### The volume per atom of crystals of four elements: locating a match

The task: find, among 12 crystals of four elements, a crystal whose volume per atom equals 11.636 Å³ to within 0.800 Å³. vdW-DF-C09 calculations in SIESTA handle one candidate at a time. For each candidate, the mean atomic mass is already known:

```
candidate            mean atomic mass (u)
Ba2HfPbO6 (P4/mmm)                  75.63
GaInSbAs (Cm)                       95.31
Cs3SnPb2Br9 (P-3m1)                110.07
NiPd3Ru2Si3 (Pm)                    73.82
AlGaIn2S6 (P-6m2)                   51.87
GeBi2Te3Se (R3m)                   136.05
NaV2HO6 (R3)                        22.19
GaInBiAs (Cm)                      117.11
Mg2ScTaO6 (Fm-3m)                   37.05
Ba2ZrRuO6 (P4/mmm)                  56.29
InBSbAs (R3m)                       80.58
InSb3Te5Se (Pm)                    119.71
```

For crystals of four elements, earlier results link a higher mean atomic mass mostly to a larger volume per atom. We pick candidates with this in mind. A first calculation for GaInSbAs yields 28.998 Å³. That is too high, so we take a crystal with a lower mean atomic mass: Mg2ScTaO6, with 37.05 u. It gives 12.475 Å³. A linear estimate from the last two results suggests a mean atomic mass of roughly 34.09 u. The closest remaining candidate is NaV2HO6 (22.19 u), which yields 10.650 Å³. After three runs, the search stops short of the target of 11.636 Å³. Together, the rule and the results place the mean atomic mass between 22.19 u and 37.05 u, but no untried candidate lies in that interval. Mg2ScTaO6 comes closest, at 12.475 Å³.